We want the biaxial strain in the (0001) plane at which GeO2 (P3_121) has a strain normal to the plane of 0.72 %, to within 0.10 %. The runs use HSE06 in the unnamed plane-wave code. The available settings are -3, -1.5, +1.5 and +3 %. There are no runs at any other setting.

The first run is at +1.5 % and gives -0.72 %.

The value so far is too low. Since a crystal that is stretched in a plane usually gets thinner across it, the next setting to try is -3 %, on the side that this points to. It gives 1.42 %.

Draw a straight line through the last two points: it hits the target near -1.5 %. We take -1.5 %, the closest setting, and get 0.71 %.

This lies within the tolerance of the target, and the search is done.

Written out in one place, the runs above in the order they were made:

```
strain (%)  normal strain (%)
1.5                     -0.72
-3                       1.42
-1.5                     0.71
```